We want the mean nearest-neighbour distance of BaHfAl2O6 (P4/mmm) to come to 1.9710 Å, within 0.0020 Å, and ask which pressure achieves this. The answer comes from revTPSS calculations in VASP 6.6.1. The choice is restricted to 0, 5, 10 and 20 GPa, since these are the only settings at which a run can be made.

The search opens with a run at 0 GPa, which gives 1.9962 Å. So far the value is too high. Physics gives a clear hint here: pressure usually brings the atoms closer together. Following that hint, we move to 10 GPa and obtain 1.9699 Å. This result lies within the tolerance, which completes the search.